Using LDA in CP2K 2026.2, we search for the biaxial strain in the (100) plane at which the mean nearest-neighbour distance of ZrGePb2N4 (Cm) equals 1.9769 Å within 0.0007 Å. Only the settings -3, -2, -1 and 0 % are available for runs.

Starting at 0 % gives 1.9791 Å. The value so far is too high. Since stretching a crystal usually moves its atoms apart, the next run used -2 %, which gave 1.9709 Å. A straight line through the last two runs reaches the target at about -0.5 %. The nearest available setting, -1 %, gives 1.9765 Å. This is close enough to the target, and the search ends after three runs.